Locating a crystal with a given maximum atomic spin moment among films that contain europium

Among 12 films that contain europium, which one has a maximum atomic spin moment of 6.64 μB, to within 0.01 μB? Each candidate is calculated in turn with PBEsol, using the unnamed plane-wave code.

The table below lists the mean nearest-neighbour distance of every candidate, taken from earlier calculations.

| candidate | crystal structure | film | mean nearest-neighbour distance (Å) |
|---|---|---|---|
| Eu3Gd2O5(110) | – | 9 Å, Gd at the surface | 2.37 |
| EuIn2Bi2(10-10) | P-3m1 | 4.6 Å | 3.05 |
| Ce2Eu3O5(110) | – | 9 Å, Ce at the surface | 2.40 |
| EuZn2P2(11-20) | P-3m1 | 8.0 Å | 2.47 |
| Ba2Sr6Eu(10-11) | – | 10 Å, Eu at the surface | 3.97 |
| EuB6(110) | Pm-3m | 8.8 Å | 1.85 |
| Eu3Y2O5(110) | – | 9 Å, Y at the surface | 2.35 |
| EuAl2GaAs(11-20) | P3m1 | 8.5 Å | 2.62 |
| EuMnCoAs2(100) | I-4m2 | 7.9 Å | 2.42 |
| EuCd2As2(0001) | P-3m1 | 14.2 Å | 2.73 |
| EuO(110) | rock salt | 7.0 Å | 2.31 |
| EuFe2As2(101) | I4/mmm | 3.7 Å | 2.42 |

To guide the choice, we rely on earlier results for films that contain europium: where the mean nearest-neighbour distance is larger, the maximum atomic spin moment is mostly larger as well. The search begins with Ba2Sr6Eu(10-11), for which the result is 7.16 μB. Since the value is too high, we try Eu3Gd2O5(110), whose mean nearest-neighbour distance is smaller at 2.37 Å. The result is 6.78 μB. This is too high, so the next candidate should have a smaller mean nearest-neighbour distance: EuB6(110), with 1.85 Å. It gives 6.64 μB. This is the crystal we were looking for, so the search stops here.